## Minimum direct gap of Al3InN4 (P3m1) as a function of pressure

We want to know the pressure at which Al3InN4 (P3m1) has a minimum direct gap of 1.443 eV, to within 0.004 eV. The runs below were done with PBEsol in the unnamed code. Keep in mind that runs exist for 0, 2, 4, 6 and 8 GPa only.

We start at 2 GPa, which gives 1.421 eV. The result is below the target. A single run does not tell us the direction, so a second one follows at 4 GPa, giving 1.443 eV. Since this is within the tolerance, the search is complete.